We want to find the strain along [0001] under uniaxial stress at which HfN (NiAs type) has a volume per atom of 11.452 Å³, give or take 0.008 Å³. To find it, we run r2SCAN calculations in VASP. The available settings are limited to -2.25, -1.5, -0.75 and 0 %.

Starting at 0 %, the result is 11.507 Å³. Our current value is too high, and stretching a crystal usually gives it more volume. The search therefore moves to −1.5 %, which gives 11.394 Å³. Drawing a straight line through the last two results, we expect the target near −0.73 %. We take the closest available setting, −0.75 %, and get 11.451 Å³. This is close enough to the target, and no further runs are needed.